Target: a transverse speed of sound of 1.49 km/s within 0.05 km/s, among 10 crystals that contain copper. Each candidate was calculated individually with PBEsol using the unnamed code.

The candidates and their known values of mean atomic mass are given in the table below.

| candidate | mean atomic mass (u) |
|---|---|
| FeCu3Se2S2 (P-42m) | 58.57 |
| TiCuRuW (P4mm) | 99.08 |
| In2Cu2SnSb (P-4m2) | 99.53 |
| Y2ScCuAg2O6 (C2) | 49.84 |
| CuAgPt (half-Heusler) | 122.17 |
| InNi2Cu (I4/mmm) | 73.94 |
| GaCuHg2Se4 (I-4) | 106.29 |
| Mg2AlCuTe4 (I-42m) | 81.19 |
| CuAgGe2 (P-3m1) | 79.17 |
| GaCuO2 (P6_3/mmc) | 41.32 |

For crystals that contain copper, earlier results indicate that the transverse speed of sound tends to be lower when the mean atomic mass is higher. This was used to select the next candidate.

1. First, FeCu3Se2S2 was calculated. The result is 1.97 km/s.
2. The value lies above the target. CuAgGe2, whose mean atomic mass is higher at 79.17 u, was calculated next and gives 1.90 km/s.
3. Too high. Moving to a higher mean atomic mass, the next candidate is In2Cu2SnSb (99.53 u), which yields 1.45 km/s.

This crystal meets the criterion, and the search stops here.